To find out which biaxial strain in the (001) plane gives Zn2TeS (P-4m2) a minimum direct gap of 1.781 eV, within 0.007 eV, we carry out a series of HSEsol calculations in VASP 6.6.1. All structures were first relaxed with PBEsol and then used as they were. Calculations are available only at the following settings: -1.5, 0, +1.5 and +3 %.

Starting at 0 %, the result is 1.802 eV. The value is too high, and the direction to move is not yet known, so a second run follows at +1.5 %. It yields 1.835 eV. A straight line through the last two runs reaches the target at about -1.0 %. The nearest available setting is -1.5 %, which gives 1.767 eV. The search ends without a match. The target of 1.781 eV lies between the results for -1.5 % and 0 %, two neighbouring settings, yet neither is close enough. Of the two, -1.5 % comes nearest, with 1.767 eV. Interpolating linearly between them places the target at roughly -0.9 %.

The table below lists every run described above, in the order in which it was carried out.

\begin{tabular}{lr}
\hline
strain (\%) & minimum direct gap (eV) \\
\hline
0 & 1.802 \\
1.5 & 1.835 \\
-1.5 & 1.767 \\
\hline
\end{tabular}